The task is to find the strain along [11-20] under uniaxial stress at which Sc4ZnAs4S (R3m) has a band gap of 1.93 eV, to within 0.01 eV. Each run uses HSE06 in VASP. Before these calculations, all structures were relaxed with a different method, r2SCAN. Runs can only be done at -1.5, -1, -0.5 and 0 %. Nothing in between is available.

At 0 %, the first calculation yields 2.04 eV. With the first run at an extreme setting giving too high a value, there was only one way to go, and −1 % was run next, giving 1.93 eV. This lies within the tolerance, and the search ends.